### Screening crystals of space group Pm for a particular formation energy

Which of 11 crystals of space group Pm has a formation energy of −0.8184 eV/atom, within 0.0900 eV/atom? The formation energy is calculated with WC in SIESTA 5.4.2, one candidate at a time.

For each candidate, the volume per atom is already known from previous calculations:

```
candidate	volume per atom (Å³)
MgZn3O4	11.887
HfTi3Si3Ge	15.513
Zr2TiPb3O9	13.886
Pd4Si3Ge	15.119
Zr3Si3N8	13.603
Hf3Si3N8	13.365
TiNbV2O8	10.492
Mg2ZnCd5O8	14.607
Ni3Pd3Sn2	14.345
Ti3Si3N8	12.034
Al2Ni2Cu3Ag3	13.686
```

Earlier results for crystals of space group Pm show that those with a larger volume per atom mostly also have a higher formation energy, and this guides the choice among the candidates.

The first calculation, for Zr3Si3N8, yields −1.4048 eV/atom. Since the value is too low, the next candidate should have a larger volume per atom. Mg2ZnCd5O8, with 14.607 Å³, gives −1.5134 eV/atom. Contrary to expectation, Mg2ZnCd5O8 lies further from the target. The volume per atom alone does not decide the outcome, and the search goes on. With the value below the target, HfTi3Si3Ge is chosen for its larger volume per atom of 15.513 Å³. Its result is −0.7943 eV/atom. The result identifies this crystal as the one sought, which concludes the search.